Calculations with PBEsol in VASP 6.6.1 are used to establish the strain along [010] under uniaxial stress that gives GaIn3As2P2 (Cm) a transverse strain of -0.29 %, to within 0.03 %. Calculations are available only at the settings -1, -0.5, +0.5 and +1 %.

At -1 %, a value of 0.27 % is obtained.

Because a crystal that is stretched in one direction usually shrinks across it, a value that is too high indicates on which side the search should continue. Accordingly, +0.5 % is tried next, and -0.14 % is obtained.

A straight line through the last two runs reaches the target at about +1.05 %. The nearest available setting, +1 %, gives -0.27 %.

With this result inside the tolerance, the search is complete after three runs.